**GeO2 (P4_12_12): search over thickness of a film with (001) faces for a target mean nearest-neighbour distance**

Calculations with SevenNet-0 in SevenNet 0.13.0 were used to find the thickness of a film with (001) faces that brought the mean nearest-neighbour distance of GeO2 (P4_12_12) to 1.723 Å, within 0.001 Å. Settings available for the runs: 5.5, 7.3, 9.1 and 11 Å. Nothing in between could be run.

A first calculation at 5.5 Å gave 1.710 Å.

The result of the first run, made at an end of the range of settings, was too low. That left only the settings on one side. 9.1 Å was tried next and gave 1.732 Å.

The results at 5.5 Å and 9.1 Å lay on either side of the target. A run at 7.3 Å, between the two, gave 1.723 Å.

The result lay within the tolerance, so the search stopped there.

The table below records every run, in the order in which it was carried out.

```
thickness (Å)  mean nearest-neighbour distance (Å)
5.5                                          1.710
9.1                                          1.732
7.3                                          1.723
```